This search looks for a crystal with a Debye temperature of 385 K, within 8 K, among 12 crystals that contain selenium. Each candidate in turn gets a PBEsol calculation in VASP.

For each candidate, earlier calculations supply the volume per atom, shown in the table that follows.

| candidate | structure | volume per atom (Å³) |
|---|---|---|
| Hg4TeSe3 | P-43m | 30.4 |
| Zn5SeS4 | Cm | 19.8 |
| Sc2AgAsSe2 | I-4m2 | 26.9 |
| Mg2TeSe | R-3m | 22.9 |
| NiAsSe | P2_13 | 16.1 |
| ZnCd3Se4 | P-43m | 26.7 |
| GaAgHg2SeS3 | Cm | 24.0 |
| K8SeS3 | Pm-3m | 33.9 |
| CdPb3Se4 | R-3m | 26.8 |
| MgZn3CdSe5 | Imm2 | 24.2 |
| NaSbTeSe | R3m | 28.0 |
| SrAg2Se2 | P-3m1 | 23.8 |

The choice follows a trend in earlier results for crystals that contain selenium: where the volume per atom is larger, the Debye temperature is mostly lower.

The search begins with SrAg2Se2. Its Debye temperature comes out at 190 K. This is too low, so the next candidate has a smaller volume per atom: NiAsSe, at 16.1 Å³. It gives 386 K. With this result, the crystal matches the target, and the search finishes.